Here the search is over 12 crystals that contain ruthenium for a density of 11.557 g/cm³, allowing 0.200 g/cm³. The calculations are done one at a time with PBEsol in VASP 6.6.1. The mean atomic mass is already known for every candidate, as listed below.

```
candidate        structure  mean atomic mass (u)
TiCo2RuSi8          P4/mmm                    41
NiRu3Si8              Pmmm                    49
NbRu2          cubic Laves                    98
Ta2Ni3Ru2Si8           R3m                    64
TiRuMo2N4             P3m1                    50
Ru2SiGe              P-3m1                    76
Ni3Ru4              I4/mmm                    83
Co3Ru2W               P3m1                    94
TiNbRu4              F-43m                    91
Pd3Pt2RuSi3             Pm                    99
IrRuSiGe            Pmn2_1                    99
NiRuSi        half-Heusler                    63
```

Among crystals that contain ruthenium, the earlier results show a trend: a higher mean atomic mass mostly comes with a higher density. This tells us where to look.

For the first calculation I took NbRu2. The result is 10.783 g/cm³. That is too low, so the next candidate should have a higher mean atomic mass: Pd3Pt2RuSi3, with 99 u. It gives 11.674 g/cm³. That is within tolerance, so this crystal is the answer to the search.